r2SCAN calculations in GPAW, one candidate at a time, are used to find which of 10 crystals of four elements reaches an effective hole mass of 0.264 mₑ within 0.040 mₑ. The calculations use structures previously relaxed with LDA.

Previously calculated band gaps of the candidates are given below.

```
candidate   structure  band gap (eV)
Ba2ZrTiO6       Fm-3m           2.90
LuAlGa2S6          R3           1.50
ScCdS2Cl         P2/m           1.22
NaTi2BiO6        P4mm           2.75
Mg2TiGeO6          R3           3.89
ScAlGa2S6          R3           1.36
Ga5InAs3P3       P3m1           0.68
Al3In3As5P       P3m1           1.16
InCdS2Cl         P2/m           1.23
NaAg2PS4        P-42c           1.82
```

The choice is guided by earlier results for crystals of four elements: those with a larger band gap mostly have a larger effective hole mass.

For Mg2TiGeO6, the first candidate, the effective hole mass is 1.604 mₑ. This is too high, so a crystal with a smaller band gap follows: Ga5InAs3P3 (0.68 eV), giving 0.276 mₑ. The search stops here: this is the crystal sought.